This search goes through 11 crystals that contain thorium looking for a density of states near the Fermi level of 1.59 states/eV per atom, within 0.02 states/eV per atom. We run r2SCAN+D3(BJ)-ATM in the unnamed plane-wave code on one candidate at a time.

Here is the mean nearest-neighbour distance of every candidate, as found in earlier calculations.

| candidate | mean nearest-neighbour distance (Å) |
|---|---|
| ThSn (CsCl type) | 3.3461 |
| ThBi (CsCl type) | 3.3964 |
| ThP (CsCl type) | 3.0686 |
| ThCu2Si2 (I4/mmm) | 2.5374 |
| Th2Al (I4/mcm) | 3.0802 |
| Th2Ag (I4/mcm) | 3.1015 |
| ThGaSi (I-4m2) | 2.6493 |
| ThAs (CsCl type) | 3.1485 |
| Th2In (I4/mcm) | 3.2075 |
| Th2Tl (I4/mcm) | 3.2401 |
| ThSb (CsCl type) | 3.3323 |

We lean on earlier results for crystals that contain thorium, in which a larger mean nearest-neighbour distance mostly goes together with a higher density of states near the Fermi level.

We began with Th2In, whose density of states near the Fermi level comes out at 0.94 states/eV per atom.

Too low. Going to a larger mean nearest-neighbour distance, we tried ThSn (3.3461 Å) and got 1.60 states/eV per atom.

This is the one we were looking for, found after two runs.